Our aim is an in-plane stress of 1.0 GPa for CdHgPCl (Pmm2), within 0.1 GPa, by choosing the biaxial strain in the (010) plane. We find the right setting through MACE-MPA-0 calculations done with MACE. We are restricted here to a fixed set of settings, namely -2.4, -1.2, +1.2 and +2.4 %.

The first run, at +1.2 %, gives 0.6 GPa.

We know that more stretching needs more tensile stress. With the current value too low, this points to +2.4 % as the next setting, and the run there gives 1.0 GPa. That lies close enough to the target of 1.0 GPa, and the search is complete after two runs.